**The biaxial strain in the (100) plane at which TiVO4 (P-42_1m) attains a chosen strain normal to the plane**

For TiVO4 (P-42_1m), we searched for the biaxial strain in the (100) plane that brings the strain normal to the plane to −2.84 %, allowing a deviation of 0.40 %, using PBEsol as implemented in GPAW 26.7.0. Runs are available at -3, -1.5, +1.5 and +3 % and at no other settings.

At +1.5 %, the starting point, the result is −1.91 %. The value so far is too high. Since a crystal that is stretched in a plane usually gets thinner across it, the next run moved to +3 %, which gave −3.67 %. We could not find a setting within the tolerance of the target. The neighbouring settings +1.5 % and +3 % give results on either side of −2.84 %, and +3 % is the closer one at −3.67 %. A linear estimate between them reaches the target near +2.3 %.